We want the share of Cd replaced by Zn at which CdCN2 (R-3m) has a lattice parameter a of 3.5995 Å, give or take 0.0200 Å. I used PET-OMat-S in UPET 0.3.1 to find it. The runs are limited to 0, 33.3, 66.7 and 100 %.

Starting at 33.3 %, I got 3.5040 Å. That lies below the target. A second run at 100 % was needed to find the direction. It gives 3.2886 Å. A straight line through the last two runs reaches the target at about 4 %. The nearest available setting is 0 %, which gives 3.6058 Å. This one is within the tolerance. The search is finished.